### Finding a crystal with a chosen substitution energy among zinc-doped crystals

Here we search among 10 zinc-doped crystals for a substitution energy of 0.403 eV. A result within 0.100 eV counts as a match. We calculate the candidates one after another with r2SCAN in the unnamed code.

Here are the candidates together with their distances to the site's neighbours, taken from earlier calculations.

| candidate | crystal structure | defect | mean distance to neighbours (Å) |
|---|---|---|---|
| Ga3InAs4 | Amm2 | Zn-doped, cell of 32 atoms | 2.43 |
| Sc4Al2GaInN8 | P2/m | Zn-doped, cell of 32 atoms | 2.23 |
| SrPd2As2 | P4/mmm | Zn-doped, cell of 30 atoms | 2.59 |
| MgGa2O4 | Imma | Zn-doped, cell of 56 atoms | 1.95 |
| AlCuPt2 | P4/mmm | Zn-doped, cell of 32 atoms | 2.71 |
| Al2GaP3 | P3m1 | Zn-doped, cell of 24 atoms | 2.37 |
| BiFeO3 | R3c | Zn-doped, cell of 30 atoms | 2.21 |
| GeTe | R3m | Zn-doped, cell of 32 atoms | 3.22 |
| CdTe | wurtzite | Zn-doped, cell of 36 atoms | 2.68 |
| NbAlO4 | Pbcn | Zn-doped, cell of 48 atoms | 2.03 |

Earlier calculations on zinc-doped crystals show a trend that guides our choice: crystals of this kind with a larger distance to the site's neighbours mostly have a lower substitution energy.

To begin, we calculate Zn-doped MgGa2O4 and obtain a substitution energy of 3.432 eV. To bring the value down, a crystal with a larger distance to the site's neighbours is needed. Zn-doped Ga3InAs4, with a distance to the site's neighbours of 2.43 Å, gives 0.444 eV. This lies close enough to 0.403 eV, so the search ends with this crystal after two runs.